Runs with PBE in VASP 6.6.1 are used to find the strain along [010] under uniaxial stress that brings the density of Ta2W3MoN6 (Amm2) to 14.12 g/cm³, within 0.02 g/cm³. Calculations are available only at 0, +1.5, +3 and +4.5 %.

The search starts at 0 %, which gives 14.36 g/cm³. The value so far is too high. Since stretching a crystal usually lowers its density, the next setting is +1.5 %, which gives 14.24 g/cm³. The last two runs, joined by a straight line, point to about +3.0 %. At +3 %, the nearest available setting, the value is 14.13 g/cm³. The result is within the tolerance, and no further run is needed.